# Minimum direct gap among crystals of space group P-43m

The task is to identify which of 14 crystals of space group P-43m has a minimum direct gap within 0.200 eV of 3.086 eV, calculating the minimum direct gap with PBE0 in VASP for one candidate at a time. The structures had been relaxed with PBEsol before these calculations.

The mean atomic mass of each candidate is already known and listed below.

```
candidate,mean atomic mass (u)
Cu4BrN,58
Ge3C5,35
TiSi3O8,22
GaIn3As4,89
RbK3Na4Te4,67
TaCu3Te4,110
Mg4GeBr4,54
GaIn3Sb4,113
VCu3Se4,70
Zr3HfO8,48
Zr3TiO8,37
Sc3GaN4,33
Ba4GeBr4,105
Ga3InSb4,101
```

Earlier results show a trend for crystals of space group P-43m. Those whose mean atomic mass is higher mostly have a smaller minimum direct gap, and this guides the selection.

Candidate 1, Zr3HfO8, yields 6.660 eV. Since the value is above the target, the next candidate has a higher mean atomic mass: TaCu3Te4 at 110 u, giving 2.970 eV. This is the crystal the search was looking for.